# Finding the share of Ti replaced by Sc at which TiN (rock salt) reaches a target volume per atom

Question: at which share of Ti replaced by Sc does the volume per atom of TiN (rock salt) reach 9.244 Å³, within 0.090 Å³? Calculations with PET-OMAD-S in UPET 0.3.1 answer it. Runs are possible only at 0, 25, 50, 75 and 100 %.

Starting at 100 %, the calculation returns 11.136 Å³. The first run sits at an end of the available range, and its value is too high. This leaves settings on one side only. The next run uses 50 % and gives 10.118 Å³. The linear estimate from the last two runs is about 7 %. We run at 0 %, the closest available setting, and get 9.280 Å³. This meets the target: at 0 %, the value is 9.280 Å³, after three runs.